The search covers 8 carbon-doped crystals. Target: a maximum gap near the Fermi level of 0.908 eV, within 0.040 eV. Each candidate is calculated in turn, with r2SCAN in the unnamed code.

Each candidate has a distance to the site's neighbours from earlier calculations. These are listed below.

| candidate | crystal structure | defect | mean distance to neighbours (Å) |
|---|---|---|---|
| Ge3N4 | I-43d | C-doped, cell of 28 atoms | 1.9056 |
| ScAlN2 | C2/m | C-doped, cell of 48 atoms | 2.1570 |
| ZrP2S6 | P4_2/m | C-doped, cell of 36 atoms | 1.8289 |
| BAs | zinc blende | C-doped, cell of 54 atoms | 2.0720 |
| Mg3N2 | P6_3/mmc | C-doped, cell of 70 atoms | 2.0920 |
| Si3Ge3N8 | P-6 | C-doped, cell of 42 atoms | 1.8521 |
| PtS | P4_2/mmc | C-doped, cell of 32 atoms | 2.0425 |
| Ca3LiMgB3N6 | R-3m | C-doped, cell of 28 atoms | 1.4219 |

For carbon-doped crystals, distance to the site's neighbours and maximum gap near the Fermi level tend to move in opposite directions. Earlier results show a larger distance to the site's neighbours mostly paired with a smaller maximum gap near the Fermi level. This steers the choice.

1. The opening candidate, C-doped PtS, yields 0.319 eV.
2. The result is too low. Next is C-doped ZrP2S6, with a smaller distance to the site's neighbours (1.8289 Å). It gives 1.765 eV.
3. By a linear estimate, the target lies near a distance to the site's neighbours of 1.9555 Å. The next candidate is C-doped Ge3N4 (1.9056 Å), the closest left. It gives 1.620 eV.

The target of 0.908 eV was not reached. The results point to a distance to the site's neighbours between 1.9056 Å and 2.0425 Å for the wanted crystal. This follows from the rule that guided the search. No untried candidate has a distance to the site's neighbours in that window. The best result was 0.319 eV, for C-doped PtS.